Hunting through films with (010) faces for a target net spin moment per atom

Which of 10 films with (010) faces has a net spin moment per atom of 1.08 μB, within 0.08 μB? I calculated the net spin moment per atom with r2SCAN in the unnamed plane-wave code, one candidate at a time. All structures were first relaxed with PBE, and the calculations start from those. Before choosing, it helps to look at the density of states near the Fermi level of the candidates, which earlier calculations have already supplied. The table below gathers them.

```
candidate,crystal structure,film,DOS within 0.2 eV of the Fermi level (states/eV per atom)
GdScSi2(010),Amm2,12.5 Å,0.6
Al6CoIr5(010),Cmmm,19.1 Å,0.2
VNi2Pd2Si2Ge(010),–,"12 Å, V at the surface",0.5
Ni2AgAu(010),C2/m,8.3 Å,0.7
MnFe6Co(010),–,"8 Å, Mn at the surface",0.8
Fe3CoNiPt(010),Amm2,7.4 Å,0.9
MnZnPd4(010),P2_1/m,8.3 Å,0.3
Zr2VCoH6(010),Amm2,3.6 Å,0.4
TiVO4(010),Cmmm,13.1 Å,0.3
Mg3Zn4Cu2O9(010),–,"15 Å, Cu at the surface",0.1
```

Earlier results offer a useful hint for films with (010) faces. Those with a higher density of states near the Fermi level mostly also have a larger net spin moment per atom, so I chose with that in mind.

First up is GdScSi2(010), with a net spin moment per atom of 2.00 μB.

That is too high, so next comes a crystal with a lower density of states near the Fermi level: Zr2VCoH6(010), with 0.4 states/eV per atom. It gives 0.24 μB.

A straight line through the last two results puts the target at a density of states near the Fermi level of about 0.5 states/eV per atom. Of the remaining candidates, VNi2Pd2Si2Ge(010) comes nearest (0.5 states/eV per atom), and it gives 0.41 μB.

So the trail goes cold. The rule behind my search, read together with the values already in hand, points to a density of states near the Fermi level somewhere from 0.5 states/eV per atom to 0.6 states/eV per atom. None of the untried crystals has one there. Of everything I computed, VNi2Pd2Si2Ge(010) came nearest, with 0.41 μB.